This search looks for the biaxial strain in the (11-20) plane at which the density of Si (P6_3/mmc) comes to 2.28 g/cm³, within 0.01 g/cm³. Each run uses PBEsol in GPAW. Only the values 0, +1, +2 and +3 % can be sampled in the calculations.

The starting point is 0 %. It gives 2.32 g/cm³. The value is too high at this point. We moved to +2 %, since stretching a crystal usually lowers its density. The new value is 2.25 g/cm³. From a straight line through the last two points, the target lies at about +1.1 %. The run at +1 % gives 2.29 g/cm³. This result lies close enough to the target of 2.28 g/cm³. The search stops after three runs.